**Screening crystals of space group P-3m1 that contain tellurium by net spin moment per atom**

The search asks which of 9 crystals of space group P-3m1 that contain tellurium has a net spin moment per atom of 1.65 μB, within 0.03 μB. The net spin moment per atom is calculated with PBE in VASP 6.6.1, one candidate at a time. Earlier calculations give the density of states near the Fermi level of each candidate, and these values are listed in the following table.

| candidate | DOS within 0.2 eV of the Fermi level (states/eV per atom) |
|---|---|
| Mn3CoTe4 | 0.8 |
| MnCrTe2 | 0.6 |
| MnCdTe2 | 0.3 |
| MnCuTe2 | 0.5 |
| CaMn3Te4 | 0.5 |
| CrGeTe2 | 0.4 |
| Mn3HgTe4 | 0.5 |
| MnNiTe2 | 0.5 |
| Mn3ZnTe4 | 0.6 |

The choice of candidates followed a trend seen in earlier results for crystals of space group P-3m1 that contain tellurium, where a higher density of states near the Fermi level mostly comes with a larger net spin moment per atom. The search begins with MnNiTe2, and the calculation gives 0.84 μB. The result is too low. A crystal with a higher density of states near the Fermi level is chosen next, namely Mn3CoTe4, with 0.8 states/eV per atom, and the calculation gives 1.66 μB. This crystal is therefore the one the search was looking for, found after two runs.